# Screening of crystals of space group Cm that contain phosphorus for a given minimum direct gap

Task: find which of 11 crystals of space group Cm that contain phosphorus has a minimum direct gap of 1.52 eV, within 0.05 eV. The minimum direct gap is calculated for one candidate at a time with PBE+D3(BJ) in VASP. The geometries were taken from a previous relaxation with PBEsol. Values of mean atomic mass, available for all candidates, are given in the following table.

| candidate | mean atomic mass (u) |
|---|---|
| Al4AsP3 | 34.47 |
| In4AsP3 | 78.39 |
| Ga3InP4 | 55.99 |
| AlIn2Sb2P | 88.52 |
| AlIn3P4 | 61.92 |
| Al2In4Sb3P3 | 80.95 |
| Ga4AsP3 | 55.84 |
| In7As3P4 | 82.31 |
| AlGaIn2P4 | 56.28 |
| GaIn3As2P2 | 78.25 |
| Al2GaAsP2 | 43.43 |

In earlier results for crystals of space group Cm that contain phosphorus, mean atomic masses and minimum direct gaps mostly moved in opposite directions: a higher mean atomic mass, a smaller minimum direct gap. This trend guides the selection here.

AlGaIn2P4 is calculated first and gives 1.28 eV.

The value falls short of the target. Next is Al2GaAsP2, which has a lower mean atomic mass (43.43 u). Result: 1.55 eV.

The value agrees with 1.52 eV within tolerance, which identifies this crystal as the one being searched for.